# Density of Ga4GeO8 (C2/m) as a function of biaxial strain in the (010) plane

The target is a density of 5.356 g/cm³ for Ga4GeO8 (C2/m), with a tolerance of 0.020 g/cm³. The setting varied is biaxial strain in the (010) plane, and each point is calculated with MACE-MPA-0 in MACE. Runs are restricted to -2, -1, 0, +1 and +2 %, with no intermediate settings possible.

Starting from 0 % gives 5.418 g/cm³. Because stretching a crystal usually lowers its density, a value that is too high points to +1 % as the next setting. That run gives 5.343 g/cm³. That matches the target of 5.356 g/cm³ within the tolerance, and the search stops here. Interpolation between the runs puts the exact value of 5.356 g/cm³ at about +0.83 %.